Goal of this search: a uniaxial stress of -3.84 GPa for B2SbAs (R3m), with a tolerance of 0.90 GPa. The setting varied is strain along [0001] under uniaxial stress. Calculations use r2SCAN in VASP 6.6.1. Each run must use one of the listed settings. These are -3, -1.5, +1.5 and +3 %.

First try: -3 %. This gives -9.10 GPa. We know that more stretching needs more tensile stress. The current value is too low. This points to -1.5 % as the next setting. The result is -4.42 GPa. That is close enough to -3.84 GPa. The search stops after two runs.